For AlP (zinc blende), I searched for the thickness of a film with (110) faces that gives a band gap of 1.210 eV within 0.040 eV, using calculations with PBE in Quantum ESPRESSO. The settings available to me were 5.8, 9.7, 13.6 and 17.5 Å, and no others.

I started at 9.7 Å and got 1.043 eV.

With the value too low and only one point so far, I needed a second run to see the trend. At 17.5 Å I got 1.182 eV. Since this lies within the tolerance, I took it as the final result and stopped.